Aim: among 9 crystals of space group Cmmm, find one with a density of 8.09 g/cm³, within 0.20 g/cm³. Candidates are calculated one by one with SevenNet-l3i5 in SevenNet 0.13.0.

Listed below, the mean atomic mass of every candidate, known beforehand.

| candidate | mean atomic mass (u) |
|---|---|
| MnFe7 | 56 |
| NbRuO4 | 43 |
| HfTiO4 | 48 |
| ZrSiS4 | 41 |
| In4As3N | 87 |
| Fe3Co2Pt | 80 |
| Li2CoCl4 | 31 |
| Al2CoNiRu2 | 62 |
| FeCo | 57 |

Earlier results for crystals of space group Cmmm show that a higher mean atomic mass mostly goes with a higher density. This guides the choice of the next candidate. Starting with Li2CoCl4, the density comes out as 2.63 g/cm³. A higher mean atomic mass should raise the result. Candidate Al2CoNiRu2 (62 u) gives 8.22 g/cm³. The target was 8.09 g/cm³, and this crystal meets it. Search stopped after two runs.